Consider 12 films with (100) faces. Using r2SCAN in the unnamed plane-wave code, we calculate the minimum direct gap candidate by candidate until one reaches 1.97 eV within 0.07 eV. For each candidate, the mean nearest-neighbour distance has been calculated before, and we gather these values in the table below.

| candidate | crystal structure | film | mean nearest-neighbour distance (Å) |
|---|---|---|---|
| CdSn2O3(100) | C2/m | 13.7 Å | 2.1309 |
| Si2Ge3C(100) | Imm2 | 3.6 Å | 1.9935 |
| GaAlN2(100) | P-4m2 | 4.7 Å | 1.8430 |
| Cu2SnTe3(100) | Imm2 | 4.3 Å | 2.5504 |
| TiO2(100) | Pbcn | 4.5 Å | 1.7844 |
| AlGa4P5(100) | Imm2 | 5.8 Å | 2.3348 |
| Ag2GeO3(100) | Pmmn | 6.1 Å | 1.8775 |
| Sr2MgSb2(100) | Cmc2_1 | 9.5 Å | 2.9863 |
| Ca2SnO4(100) | Pbam | 11.5 Å | 2.1283 |
| MgZn2Hg2Te5(100) | I-4m2 | 6.7 Å | 2.6922 |
| In2CuAgTe2Se2(100) | C2 | 12.2 Å | 2.5430 |
| ZnHgSe2(100) | Pna2_1 | 3.6 Å | 2.4361 |

Earlier results for films with (100) faces show that mean nearest-neighbour distance and minimum direct gap mostly move in opposite directions, so that a larger mean nearest-neighbour distance tends to go with a smaller value of minimum direct gap. We use this to guide the choice among the candidates.

We start with ZnHgSe2(100), for which the calculation gives 1.74 eV. We are below the target and therefore move to a smaller mean nearest-neighbour distance. For CdSn2O3(100), at 2.1309 Å, we find 1.47 eV. This time the rule of thumb fails: CdSn2O3(100) lies further from the target than before, so the mean nearest-neighbour distance cannot be all that counts. The search continues. We are below the target and therefore move to a smaller mean nearest-neighbour distance. For Ag2GeO3(100), at 1.8775 Å, we find 0.56 eV. The result for Ag2GeO3(100) moved away from the target, against the rule of thumb, so the mean nearest-neighbour distance is not all that counts. We continue the search. Since the result is too low, we choose TiO2(100), whose mean nearest-neighbour distance of 1.7844 Å is smaller. The calculation gives 3.57 eV. A straight line through the last two results puts the target at a mean nearest-neighbour distance of about 1.8339 Å. Of the candidates left, GaAlN2(100) comes nearest with 1.8430 Å, and it gives 1.94 eV. We have therefore found the crystal we were looking for, after five runs in total.